Search over thickness of a film with (100) faces for a target band gap of HfMoO5 (Pmn2_1)

Calculations with PBEsol in VASP were used to find at which thickness of a film with (100) faces the band gap of HfMoO5 (Pmn2_1) came to 1.527 eV, within 0.050 eV. Only 3.8, 5.7, 7.7 and 9.6 Å were available as settings for the runs.

The starting point was 3.8 Å, where the value came out as 2.462 eV. Starting from an extreme setting gave a value that was too high. With every remaining setting on one side, 7.7 Å was tried next, and the result was 2.085 eV. This moved toward the target without reaching it, so the search continued in the same direction to 9.6 Å, which gave 1.513 eV. This met the target within the tolerance. In all, three runs were made.